The aim is to find, among 12 crystals that contain iron, one with a band gap on the k-point mesh of 2.14 eV to within 0.08 eV. Each candidate was calculated in turn with PBE+U in VASP. Zero stands for any gap under 0.1 eV.

The formation energy of each candidate is already known from earlier calculations:

| candidate | structure | formation energy (eV/atom) |
|---|---|---|
| Rb3Ti7FeO17 | Cm | -3.137 |
| Fe2CuSb2O8 | P-1 | -1.595 |
| Na2Fe3PdO6 | R-3m | -1.429 |
| Na2VFeO4 | C2 | -2.072 |
| Rb4MgFe3F12 | C222 | -2.977 |
| V3MnFeO10 | C2/m | -2.126 |
| Li3TiFe3O8 | R-3m | -2.236 |
| Fe3SeO6 | P-1 | -1.378 |
| Gd2Mn3Fe12Cu2 | R-3m | 0.054 |
| BaFeRhO4 | Pmmn | -1.945 |
| Fe3BiF12 | Im-3m | -2.647 |
| VFe3O6 | R3 | -1.917 |

Earlier results for crystals that contain iron suggest that the band gap on the k-point mesh is mostly smaller where the formation energy is higher, and the search uses this as a guide.

The first candidate is VFe3O6, with a band gap on the k-point mesh of 1.65 eV.

Too low. A lower formation energy should help, so Li3TiFe3O8 (-2.236 eV/atom) comes next, giving 2.06 eV.

This is the crystal sought, so the search ends here.